The aim is to find the number of layers at which the minimum direct gap of WTe2 (P6_3/mmc) reaches 0.933 eV, within 0.002 eV. Calculations with rVV10 in the unnamed plane-wave code are used. Results can be obtained for 1, 2, 3 and 4 layers, but not for intermediate or other settings.

At 3 layers, the first run yields 0.940 eV.
Since the value is too high and one point gives no direction, 1 layer is tried next, giving 1.023 eV.
The result moved away from the target, so the next run is at 4 layers, on the other side, giving 0.934 eV.
The result is within tolerance, which ends the search after three runs.

The table lists every run above in the order carried out.

```
layers,minimum direct gap (eV)
3,0.940
1,1.023
4,0.934
```